Which pressure gives GaAlSb2 (P-4m2) a density of 5.355 g/cm³, within 0.020 g/cm³? Runs with PBEsol in VASP are used to find it. Runs are available only at 0, 2, 4 and 6 GPa.

The first run, at 2 GPa, gives 5.049 g/cm³.

So far the result is too low. Because pressure raises the density, the search moved to 4 GPa. That run gave 5.205 g/cm³.

The last two runs, joined by a straight line, point to about 5.9 GPa. The next run is at 6 GPa, the nearest setting. It gives 5.346 g/cm³.

No further runs are needed. The tolerance is met.

The runs are summarized in the table below. They appear in the order in which they were carried out.

| pressure (GPa) | density (g/cm³) |
|---|---|
| 2 | 5.049 |
| 4 | 5.205 |
| 6 | 5.346 |